Take 10 films with (100) faces that contain molybdenum. We're looking for a surface energy of 3.0 J/m², to within 0.1 J/m². We compute one candidate at a time, with PBE in VASP.

Earlier calculations gave the mean nearest-neighbour distance for every candidate. The table lists them.

| candidate | crystal structure | film | mean nearest-neighbour distance (Å) |
|---|---|---|---|
| Nb3Mo4(100) | C2/m | 10.1 Å | 2.678 |
| MoAs(100) | Pnma | 9.1 Å | 2.550 |
| WMo(100) | Cmmm | 7.9 Å | 2.666 |
| WMo3N2(100) | Imm2 | 6.3 Å | 2.081 |
| Mo2AsP(100) | Pmn2_1 | 8.3 Å | 2.421 |
| TaMo(100) | Cmmm | 9.7 Å | 2.698 |
| IrMo(100) | Pmma | 6.7 Å | 2.661 |
| NbWMo(100) | Fmm2 | 6.4 Å | 2.605 |
| TiMo3CN(100) | Imm2 | 8.5 Å | 2.059 |
| Ni2WMo2(100) | C2/m | 4.0 Å | 2.565 |

For films with (100) faces that contain molybdenum, a larger mean nearest-neighbour distance mostly goes with a higher surface energy. That is what earlier results show. So it guides our choice.

Let's begin with IrMo(100). We get 2.6 J/m². The value is too low, so we move to a larger mean nearest-neighbour distance. We take Nb3Mo4(100) (2.678 Å) and get 3.1 J/m². That is close enough to 3.0 J/m². We are done after two runs.